Which of the 10 crystals of space group R3m that contain selenium reaches a minimum direct gap of 0.50 eV, within 0.05 eV, follows from calculations with SCAN in VASP, run for one candidate at a time. Before these calculations, a relaxation with PBE+D3(BJ) fixed the crystal structures.

Each candidate comes with a known mean atomic mass, given below.

\begin{tabular}{lr}
\hline
candidate & mean atomic mass (u) \\
\hline
Ga2TeSe & 86.5 \\
ScAsTeSe2 & 81.1 \\
GaInSe2 & 85.6 \\
ScBiTeSe2 & 107.9 \\
WSeS & 98.3 \\
Ga2SeS & 62.6 \\
Al2SeS & 41.2 \\
Sc2TeSe2 & 75.1 \\
MoSeS & 69.0 \\
InSe & 96.9 \\
\hline
\end{tabular}

Earlier results for crystals of space group R3m that contain selenium show that those with a higher mean atomic mass mostly have a smaller minimum direct gap. This guides the choice of candidates.

1. The first candidate is Ga2SeS. Its minimum direct gap is 1.39 eV.
2. The result exceeds the target. The search moves to a higher mean atomic mass and takes GaInSe2 (85.6 u), which gives 0.62 eV.
3. A straight line through the last two results reaches the target at a mean atomic mass near 89.2 u. Nearest among those left is Ga2TeSe (86.5 u), with a result of 0.52 eV.

This matches the target of 0.50 eV, and the search ends after three runs.